**Selection among films that contain sulfur by work function**

Among 12 films that contain sulfur, we seek a crystal whose work function equals 3.00 eV to within 0.10 eV. Candidates are calculated one after the other with PBE, using Quantum ESPRESSO 7.5.

The following table lists the candidates together with their mean nearest-neighbour distance, taken from earlier calculations.

| candidate | crystal structure | film | mean nearest-neighbour distance (Å) |
|---|---|---|---|
| MnS(001) | rock salt | 5.1 Å | 2.5254 |
| ZrS(110) | P4/nmm | 7.7 Å | 2.5301 |
| Ir3Te4S2(100) | – | 10 Å, S at the surface | 2.5205 |
| Cr3S4(001) | C2/m | 5.4 Å | 2.1883 |
| Sc3Se2S(110) | – | 12 Å, S at the surface | 2.6183 |
| Ni2SeS(11-20) | P-6m2 | 7.1 Å | 2.2536 |
| V2SO3(100) | – | 9 Å, S at the surface | 1.9178 |
| Ti3Sn3S2O10(010) | – | 10 Å, S at the surface | 2.0534 |
| YPb2BiP2S2(110) | – | 12 Å, Bi at the surface | 2.7884 |
| KMnS2(001) | C2/c | 9.7 Å | 2.4473 |
| Ti2FeS4(001) | C2/m | 15.8 Å | 2.3758 |
| Hf2S(10-10) | P6_3/mmc | 11.7 Å | 2.5908 |

Within films that contain sulfur, those with a larger mean nearest-neighbour distance have in earlier results mostly shown a smaller work function. The next candidate is chosen with this in mind.

1. The search begins with Ti2FeS4(001). Its work function is 4.54 eV.
2. Too high a result calls for a larger mean nearest-neighbour distance. The candidate Sc3Se2S(110), at 2.6183 Å, gives 2.94 eV.

With this result the search among the crystals is complete, after two runs.